The aim is a mean nearest-neighbour distance of 2.101 Å for Mg6ZnO7 (R-3m), within 0.002 Å, and the biaxial strain in the (10-10) plane needed for it is determined by calculation (rigid-ion Morse, LAMMPS 22 Jul 2025). Only the settings -2.25, -1.5, -0.75 and 0 % are available for the runs.

A first run was made at -1.5 %, giving 2.090 Å.

Because stretching a crystal usually moves its atoms apart, a value that is too low indicates on which side the next setting should lie. The run is therefore made with -0.75 %. It gives 2.102 Å. As the target is reached within the tolerance, the search is stopped. Two runs were made in all.